### Search among films that contain silicon for a specified work function

The aim of this search is to identify, among 12 films that contain silicon, one whose work function equals 4.14 eV to within 0.05 eV. Each candidate was calculated individually with CP2K at the LDA level. The table below gives the mean nearest-neighbour distance of each candidate, taken from earlier calculations.

| candidate | crystal structure | film | mean nearest-neighbour distance (Å) |
|---|---|---|---|
| VSi2(0001) | P6_222 | 8.4 Å | 2.4471 |
| SiGe2Pb(11-20) | P3m1 | 6.3 Å | 2.4563 |
| CoNiSi4(101) | P4/mmm | 6.2 Å | 2.2591 |
| NaAlSi(100) | P4/nmm | 10.3 Å | 2.6695 |
| CoNi2Si6(100) | Immm | 7.5 Å | 2.2828 |
| Ni2SiGe(010) | P2_1/m | 5.0 Å | 2.2364 |
| LaNi2Si(11-20) | R-3m | 8.0 Å | 2.4216 |
| CoSi(001) | P2_13 | 6.6 Å | 2.2606 |
| ZrTiSi2(010) | P2_1/m | 5.6 Å | 2.4665 |
| Ti5Al2Si3(010) | – | 9 Å, Al at the surface | 2.4644 |
| ZrCo2Si2(100) | I4/mmm | 7.4 Å | 2.3034 |
| Co3Ni2Si10(001) | C2/m | 8.0 Å | 2.2665 |

Earlier results for films that contain silicon show that those with a larger mean nearest-neighbour distance mostly have a smaller work function, and this trend was used to guide the choice of candidates.

1. The first candidate is CoNiSi4(101), for which the work function comes out at 5.09 eV.
2. Being above the target, this result points to a larger mean nearest-neighbour distance. ZrTiSi2(010), with 2.4665 Å, was therefore calculated next and gives 4.15 eV.

The search thus ends with this crystal, whose value agrees with the target of 4.14 eV within the tolerance.